I looked for the biaxial strain in the (010) plane at which W4Si5Ge3 (Cm) has a density of 10.2 g/cm³, allowing 0.1 g/cm³ either way, using r2SCAN in VASP 6.6.1. The calculations can only be carried out at 0, +1.2, +2.4 and +3.6 %, so the answer is limited to these settings.

The starting point was 0 %, where the result was 10.8 g/cm³.

It is known that stretching a crystal usually lowers its density. As the value was too high, the next run used +1.2 %, and the result was 10.6 g/cm³.

A linear estimate from the last two runs places the target at about +3.6 %. I ran the nearest available setting, +3.6 %, and obtained 10.2 g/cm³.

With 10.2 g/cm³ at +3.6 %, the target of 10.2 g/cm³ is met, after three runs.